This memo tracks a search on CaZrCo2O6 (R32). The pressure is varied until the volume per atom is 9.41 Å³ within 0.01 Å³. All runs use PBEsol in VASP. Results can be obtained only for 0, 1.5, 3 and 4.5 GPa.

The first run is at 0 GPa. It gives 9.61 Å³. Current result: too high. From physics, pressure lowers the volume per atom. So the search moves to 1.5 GPa. Result: 9.55 Å³. The last two points, joined by a straight line, hit the target near 5.0 GPa. Next run: 4.5 GPa. Result: 9.42 Å³. That meets the target of 9.41 Å³ within the tolerance. No further runs are needed.